The task is to find the biaxial strain in the (110) plane at which BaTiO3 (cubic perovskite) has an in-plane stress of 9.90 GPa, to within 1.00 GPa. The calculations use PBE in Quantum ESPRESSO 7.5. The calculations can be set up for the following settings and no others: -3, -1.5, +1.5 and +3 %.

Starting at +1.5 % gives 4.89 GPa.

It is known that more stretching needs more tensile stress. The value so far is too low, so the next run uses +3 %, with a result of 9.20 GPa. The deviation from the target of 9.90 GPa is within the tolerance, so no further runs are needed.